I looked for the share of Bi replaced by Sb at which YBi2BrO4 (P4/mmm) has a density of 7.189 g/cm³, allowing 0.090 g/cm³ either way, using PBEsol in the unnamed code. As it stands, we can compute results at 0, 25, 50, 75 and 100 % and at no other settings.

A first run at 0 % gave a value of 7.962 g/cm³. With the extreme setting of the first run giving too high a result, every remaining candidate lay on a single side of it. Of these, 50 % was tried next, and the calculation returned 7.147 g/cm³. With this result the target is met within the tolerance, after two runs. Between the runs, exactly 7.189 g/cm³ would lie at about 47.4 %, by interpolation.